Determination of the pressure that gave BaNaTiBiO6 (F-43m) the wanted volume per atom

The objective was a volume per atom of 12.967 Å³ (tolerance 0.040 Å³) for BaNaTiBiO6 (F-43m), adjusted through the pressure. Runs were done in VASP 6.6.1 with r2SCAN. The calculations could be set up at 0, 3, 6 and 12 GPa and at no other settings.

The starting point was 3 GPa. The result was 13.070 Å³. Because pressure lowers the volume per atom, and because the value so far was too high, the search continued with 12 GPa. This run gave 12.452 Å³. Since the results at 3 GPa and 12 GPa bracketed the target, the next run was at 6 GPa, between them. This gave 12.846 Å³. Between the neighbouring settings 3 GPa and 6 GPa the result crossed 12.967 Å³, but no available setting came within the tolerance. The best result was 13.070 Å³, from 3 GPa. A linear estimate placed the crossing near 4.4 GPa.

The runs described above are listed below in the order in which they were carried out.

| pressure (GPa) | volume per atom (Å³) |
|---|---|
| 3 | 13.070 |
| 12 | 12.452 |
| 6 | 12.846 |